The task is to find the biaxial strain in the (0001) plane at which the mean nearest-neighbour distance of K2TeO3 (P-3) reaches 2.1400 Å, within 0.0020 Å, using PBEsol calculations in VASP 6.6.1. Only the settings -4.5, -3, -1.5 and 0 % were available for the runs.

The search begins at 0 %, with a result of 2.1644 Å. So far the result is too high, and because stretching a crystal usually moves its atoms apart, the search moves to -3 %. There the calculation gives 2.1404 Å. This is within the tolerance, and the search ends after two runs.